This section determines the biaxial strain in the (001) plane required for GeO2 (rutile) to reach a strain normal to the plane of −0.3 % within 0.1 %. All runs were performed in LAMMPS at the rigid-ion Morse level. Of all conceivable settings, runs are possible only at -1, -0.5, +0.5 and +1 %.

The search was started at +1 %, where a value of −0.6 % was obtained. Because a crystal that is stretched in a plane usually gets thinner across it, a result that is too low indicates on which side the next setting lies. +0.5 % was therefore run, giving −0.3 %. The target of −0.3 % is thereby met within the tolerance, and the search was stopped.